**The biaxial strain in the (10-10) plane at which ZnHgS2 (P3m1) reaches a given volume per atom**

The runs below search for the biaxial strain in the (10-10) plane that gives ZnHgS2 (P3m1) a volume per atom of 22.55 Å³, allowing 0.02 Å³ either way. They were done with Stillinger-Weber in LAMMPS 22 Jul 2025. Calculations exist at -1, -0.5, 0, +0.5 and +1 %. Settings in between were not run.

Starting at 0 %, the calculation gives 22.31 Å³. So far the value is too low. It is known that stretching a crystal usually gives it more volume. This points to +1 % as the next setting, and the run there gives 22.54 Å³. This meets the target of 22.55 Å³ within the tolerance. The search took two runs in total.